**Search over share of O replaced by N for a wanted gap between filled and empty levels of Li2PdO2 (Immm)**

Which share of O replaced by N gives Li2PdO2 (Immm) a gap between filled and empty levels of 0.23 eV within 0.02 eV? Runs with LDA in VASP answer this. Structures were relaxed beforehand with PBE. Of all settings, only 0, 4.17, 6.25 and 10 % can be used for runs.

The first run, at 6.25 %, gives 0.30 eV.

Too high. One run does not show which way to go, so a second run at 10 %: 0.24 eV. That matches 0.23 eV within tolerance, and the search stops here, after two runs.